## Tuning the volume per atom of Ni7PtSi8 (Cm) by pressure

To find the pressure at which the volume per atom of Ni7PtSi8 (Cm) comes to 12.33 Å³ within 0.03 Å³, we ran MACE-MPA-0 calculations in MACE 0.3.16. Only the settings 0, 2.5, 5 and 7.5 GPa were available for the runs.

At 5 GPa, the first calculation gave 12.18 Å³. Because pressure lowers the volume per atom and the last result was too low, the next setting followed directly: 0 GPa. Its run gave 12.53 Å³. A straight line through the last two runs reached the target at about 2.9 GPa. The nearest available setting was 2.5 GPa, which gave 12.35 Å³. That result met the target of 12.33 Å³, and no further runs were made.